Dependence of the volume per atom of Sn (I4_1/amd) on share of Sn replaced by Pb

The question is which share of Sn replaced by Pb gives Sn (I4_1/amd) a volume per atom of 30.29 Å³, allowing 0.20 Å³. It is settled by MS2 calculations in VASP 6.6.1. Calculations are available only at the following settings: 0, 25, 50, 75 and 100 %.

Starting at 25 % yields 27.80 Å³. Too low, and with only one point the trend is unknown. A run at 75 % gives 29.87 Å³. Moving further in the same direction, to 100 %, gives 30.74 Å³. The target of 30.29 Å³ lies between the results for the neighbouring settings 75 % and 100 %, but neither result is within the tolerance. The closest is 75 %, with 29.87 Å³. A straight line between the two results reaches the target at about 87 %.

Listed in order of execution, the runs are as follows.

```
share replaced (%)	volume per atom (Å³)
25	27.80
75	29.87
100	30.74
```